To find the pressure that brings the elastic constant C11 of ZrB2 (P6/mmm) to 512.15 GPa (tolerance 3.00 GPa), we ran a series of PET-OMAD-S calculations in UPET. Only the settings 0, 2.5, 5, 7.5 and 10 GPa are accessible in the present set of runs.

We started at 7.5 GPa, which gives 550.07 GPa. To establish a direction after this too-high value, we calculated at 2.5 GPa, obtaining 523.86 GPa. From a straight line through the two most recent points, the target lies at roughly 0.3 GPa. At 0 GPa, the closest setting available, we obtain 512.48 GPa. Since this result is within the tolerance, no further runs were needed. In total, the search took three runs.